This search looks for the share of Mo replaced by Nb that gives PtMo3 (Pm-3n) a density of 13.065 g/cm³, to within 0.050 g/cm³. Each run is a PBEsol calculation in GPAW. Calculations are available only at 0, 16.7, 50, 83.3 and 100 %.

The first run is made at 50 %. The result is 12.383 g/cm³.
The value is too low. With only one run, the direction is unclear. A run at 83.3 % gives 11.916 g/cm³.
The last two runs define a straight line. It meets the target at about 1 %. The next run is at 0 %, the nearest setting. The result is 13.182 g/cm³.
The target lies between the results at 0 % and 50 %. The next run is at 16.7 %, between the two. It gives 12.914 g/cm³.
The results for 0 % and 16.7 % lie on either side of the target of 13.065 g/cm³. These two settings are neighbours, so no setting between them is available. Neither result is within the tolerance. The nearer one is 0 %, at 13.182 g/cm³. A straight line between them gives about 7 %.

Each run described above is listed below. The rows follow the order of the runs.

```
share replaced (%)  density (g/cm³)
50                           12.383
83.3                         11.916
0                            13.182
16.7                         12.914
```